The task was to set the pressure so that YGa2InN4 (Pmmm) had a lattice parameter b of 4.55 Å, within 0.01 Å. Calculations with PBEsol in VASP answered it. We could run the calculations at 0, 5, 10 and 15 GPa and at no other settings.

First we tried 0 GPa. That gave 4.59 Å. Pressure usually shortens the lattice parameters. The value so far was too high, so this fixed the side to search. We ran 10 GPa and obtained 4.51 Å. Fitting a straight line to the last two points gave about 5.0 GPa. At 5 GPa, the nearest available setting, the value was 4.55 Å. This was within the tolerance. The search stopped.